**The minimum direct gap of SiGeSn2O8 (Cmm2) as a function of strain along [001] under uniaxial stress**

The question for SiGeSn2O8 (Cmm2) is which strain along [001] under uniaxial stress puts its minimum direct gap at 2.581 eV, allowing 0.020 eV either way. We find out with rSCAN calculations in GPAW. The geometries were not relaxed in this step, but earlier with PBEsol. Calculations were possible only at -4.5, -3, -1.5 and 0 %.

Starting with 0 %, we get 2.153 eV. Because the starting setting was already at the edge of the range, a result that is too low leaves the search with only one direction to move in. Trying -1.5 % next gives 2.292 eV. The straight line through the last two points meets the target at roughly -4.6 %. At -4.5 %, the closest available setting, the result is 2.570 eV. The result is within the tolerance, so the search is complete after three runs in total.